The question was at which strain along [010] under uniaxial stress the density of ScNbO4 (Cmmm) would be 4.50 g/cm³, with a tolerance of 0.01 g/cm³. It was answered by runs with PBE in Quantum ESPRESSO 7.5. Only the settings -1.5, 0, +1.5 and +3 % were open to calculation.

A first calculation at -1.5 % yielded 4.66 g/cm³. It was known that stretching a crystal usually lowers its density. As the value was too high, 0 % was chosen next, and it gave 4.61 g/cm³. A linear estimate from the last two runs gave about +3.3 %, and the calculation was therefore made at +3 %, the nearest setting, yielding 4.51 g/cm³. With this value inside the tolerance, the search was complete after three runs.